In this exercise, the pressure is varied until the lattice parameter a of NbSbO4 (Cmmm) lies within 0.01 Å of 6.86 Å. The lattice parameter a is calculated with LDA in the unnamed plane-wave code. The settings that can be run are 0, 4, 8 and 12 GPa, and nothing in between.

We start at 0 GPa and obtain 6.97 Å. So far the result is too high, and it is known that pressure usually shortens the lattice parameters. The search therefore continues with 4 GPa and obtains 6.91 Å. From a linear estimate based on the last two runs, the target lies near 7.3 GPa. The closest setting we can use is 8 GPa, giving 6.86 Å. With this, the result is within the tolerance and we stop after three runs.